This part searches for a value of the pressure that brings the mean nearest-neighbour distance of Ti2PdPtSi4 (Pm) to 2.4108 Å. Results within 0.0020 Å count as a match. The method is MACE-MPA-0, and the program is MACE. Runs are possible only at the following settings: 0, 2.5, 5, 7.5 and 10 GPa.

The first run, at 0 GPa, gives 2.4444 Å. So far the result is too high. Since pressure usually brings the atoms closer together, the next setting should be 5 GPa. The run with 5 GPa gives 2.4199 Å. I drew a straight line through the last two results. It meets the target at about 6.9 GPa. The nearest setting is 7.5 GPa, which gives 2.4106 Å. This result is within the tolerance of the target. The search ends here.